Which biaxial strain in the (0001) plane gives Ti2SnC (P6_3/mmc) a mean nearest-neighbour distance of 2.3395 Å, within 0.0010 Å, is the question here, and calculations with PBEsol in the unnamed code settle it. We restrict the runs to -0.8, 0, +0.8 and +1.6 %, and no intermediate settings are computed.

The search starts at +0.8 %, where the result is 2.3319 Å. The search now has a value that is too low. Because stretching a crystal usually moves its atoms apart, it turns to +1.6 %, and this run produces 2.3392 Å. The value now falls within the tolerance, which ends the search after two runs.